The target is a strain normal to the plane of 1.474 % for Zr3W3C5 (Cm), with a tolerance of 0.100 %. Runs with rev-vdW-DF2 in CP2K 2026.2 are made at different values of the biaxial strain in the (001) plane until it is met. Runs can be carried out at -2, -1, +1 and +2 %, and at no other setting.

The search begins at +2 %, which yields -1.310 %. Because a crystal that is stretched in a plane usually gets thinner across it, the search can respond to a value that is too low in a definite way. It continues with -1 %. That run gives 0.705 %. A straight line through the last two runs reaches the target at about -2.1 %. The nearest available setting is -2 %, which gives 1.448 %. With this value the target is reached within the tolerance. The search is complete.